Finding the share of In replaced by Al that gives ScInN2 (C2/m) a prescribed band gap

For ScInN2 (C2/m), the band gap depends on the share of In replaced by Al. The aim is to find the setting that gives 0.7 eV within a tolerance of 0.1 eV, and LDA calculations in GPAW are used for this. The settings at which a calculation may be performed are restricted to 0, 33.3, 66.7 and 100 %.

First, the calculation is carried out at 66.7 %. The result is 1.2 eV. This is too high, and from a single run the direction of the next step cannot be known. A second run is therefore made at 100 %, giving 0.7 eV. The target of 0.7 eV is thus met within the tolerance, and the search is complete after two runs.